This section searches 9 crystals of space group C222_1 for an effective electron mass of 0.338 mₑ, with a tolerance of 0.010 mₑ. The effective electron mass of each candidate is computed in turn with VASP at the r2SCAN level. The calculations used crystal structures relaxed with PBEsol. The table below lists the band gap of each candidate, taken from earlier calculations.

```
candidate  band gap (eV)
GeO2                4.14
Na2ZnPbO4           1.19
SnSiO4              3.63
Na2ZnSnO4           2.23
LaSb3O9             2.16
AlIn2As3            0.93
LuSc2TaO7           3.86
LaAs3O9             3.61
Na2ZnSiO4           3.80
```

For crystals of space group C222_1, earlier results indicate that the effective electron mass is mostly larger when the band gap is larger. This rule guided the next choice.

The first calculation is for LuSc2TaO7 and gives 1.211 mₑ. The value exceeds the target. Next is AlIn2As3, whose band gap is smaller, at 0.93 eV. The result is 0.061 mₑ. Since the value is too low, the next candidate should have a larger band gap. LaSb3O9 (2.16 eV) is chosen and gives 0.532 mₑ. Too high a value calls for a smaller band gap. The next candidate, Na2ZnPbO4 with 1.19 eV, gives 0.335 mₑ. This crystal is therefore the one that was looked for.